For Ga4TeSe3 (P3m1), which biaxial strain in the (0001) plane gives a maximum zone-centre phonon frequency without LO shift of 307 cm⁻¹, to within 1 cm⁻¹? Calculations with PBE+D3(BJ), run in the unnamed code, will tell us. The runs are restricted to -3, -2, -1 and 0 %, and no other settings can be used.

We start at -2 %, which gives 303 cm⁻¹. Since the value is too low and one run cannot indicate the direction, we try -1 % next. This gives 300 cm⁻¹.

A linear estimate from the last two runs puts the target at about -3.3 %. The nearest setting we can use is -3 %, giving 307 cm⁻¹. That is within the tolerance, so -3 % is the answer, with a value of 307 cm⁻¹.